The search covers 10 crystals of four elements and seeks a formation energy of -0.987 eV/atom, within 0.060 eV/atom. The formation energy of each candidate is calculated separately with PBEsol in the unnamed code.

The volume per atom of the candidates, as obtained in earlier calculations, is summarised in the following table.

| candidate | volume per atom (Å³) |
|---|---|
| BaSrAsCl (P4/mmm) | 31.56 |
| LuAl2GaO6 (P4/mmm) | 9.71 |
| ZrHf2TaN4 (P3m1) | 11.22 |
| InAu2SnSb (P3m1) | 23.86 |
| Mg2ZnCdSe4 (I-42m) | 25.59 |
| AlGaAg2O4 (R-3m) | 11.43 |
| GeBi2Te3Se (Imm2) | 31.73 |
| FeCu2Se2S (P3m1) | 17.54 |
| NaTlPb2I6 (P4/mmm) | 47.80 |
| AlGa4As4N (R3m) | 20.08 |

For crystals of four elements, earlier results indicate that the volume per atom and the formation energy mostly rise together: a larger volume per atom tends to accompany a higher formation energy. The choice of candidates follows this.

Starting with InAu2SnSb, the formation energy is found to be -0.099 eV/atom. This result is too high, so the next candidate has a smaller volume per atom: ZrHf2TaN4, with 11.22 Å³. It gives -1.699 eV/atom. From a linear estimate, the target corresponds to a volume per atom of about 16.84 Å³. The search continues with FeCu2Se2S, whose volume per atom of 17.54 Å³ is nearest, and obtains -0.130 eV/atom. The last two results, joined by a straight line, point to a volume per atom of about 14.09 Å³. AlGaAg2O4, with 11.43 Å³, is the closest remaining candidate and gives -1.651 eV/atom. No untried candidate has a volume per atom between 11.43 Å³ and 17.54 Å³, which is the range that the guiding rule and the results so far indicate for the wanted crystal. The search therefore stops at this point. Its closest result was the value of -1.651 eV/atom for AlGaAg2O4.